Identifying a crystal with a prescribed minimum direct gap among crystals of space group C2/m that contain nitrogen

We searched among 8 crystals of space group C2/m that contain nitrogen for one with a minimum direct gap of 2.19 eV, within 0.01 eV, calculating the minimum direct gap with HSE03 in the unnamed code for one candidate at a time. The crystal structures used in these calculations had been relaxed beforehand with PBEsol.

The table below gives the known mean atomic mass for every candidate.

| candidate | mean atomic mass (u) |
|---|---|
| Sc4BN5 | 26 |
| Sc4AlN5 | 28 |
| Sc4GaN5 | 32 |
| Sc3InN4 | 38 |
| Y2ScInN4 | 49 |
| Sc4InN5 | 36 |
| Sc3GaN4 | 33 |
| Sc3AlN4 | 27 |

For crystals of space group C2/m that contain nitrogen, a higher mean atomic mass has mostly been found alongside a larger minimum direct gap in earlier results, which informed the order in which candidates were examined.

1. The first candidate, Y2ScInN4, gives a minimum direct gap of 2.24 eV.
2. The value exceeds the target, and we therefore selected Sc3InN4, whose mean atomic mass of 38 u is lower. Its calculation gives 2.28 eV.
3. The result for Sc3InN4 did not follow the expected trend and moved away from the target, a reminder that the mean atomic mass is not all that matters. The search went on from there. As the value lies above the target, the search continued with Sc4GaN5, which has a lower mean atomic mass of 32 u and gives 2.16 eV.
4. A straight line through the last two results puts the target at a mean atomic mass of about 33 u. Of the candidates left, Sc3GaN4 comes nearest, with 33 u. It gives 2.19 eV.

Its value matches the target of 2.19 eV within the tolerance, so this is the crystal that was sought.